The search covers 14 crystals that contain indium and seeks an elastic constant C13 of 43 GPa, within 3 GPa, using SevenNet-l3i5 in SevenNet for one candidate after another. Earlier calculations provide the volume per atom of every candidate. The table shows these values.

\begin{tabular}{lrr}
\hline
candidate & structure & volume per atom (Å³) \\
\hline
In5As2P3 & R3m & 27.681 \\
ScGa2InO6 & P-3m1 & 11.644 \\
Al3InP2N2 & R3m & 16.240 \\
AlInO2 & R-3m & 11.972 \\
InTlAs2 & P-4m2 & 30.860 \\
Zn2AlInP2S2 & R3m & 22.077 \\
ScInO3 & R-3 & 12.612 \\
In3AsPN & P3m1 & 23.641 \\
In2CO & P-6m2 & 15.753 \\
In4Sb3P & P-4m2 & 33.951 \\
In2AuPtGe2 & R-3m & 22.212 \\
In3SbAs2 & P3m1 & 31.960 \\
HfZnIn2O6 & R-3 & 12.981 \\
AlIn4Sb5 & R3m & 35.266 \\
\hline
\end{tabular}

Earlier results for crystals that contain indium show that those with a larger volume per atom mostly have a lower elastic constant C13. This guides the choice of candidates.

1. ScInO3 comes first and gives 108 GPa.
2. The result exceeds the target. The search moves to a larger volume per atom and takes InTlAs2 (30.860 Å³), which gives 32 GPa.
3. A straight line through the last two results puts the target at a volume per atom of about 28.219 Å³. Among the remaining candidates, In5As2P3 comes nearest (27.681 Å³) and gives 31 GPa.
4. With In5As2P3, the result drifts away from the target, so the rule based on the volume per atom does not hold here. Since the value lies below the target, the search picks In3AsPN, whose volume per atom of 23.641 Å³ is smaller. It gives 43 GPa.

This crystal meets the target of 43 GPa, so no further candidate follows.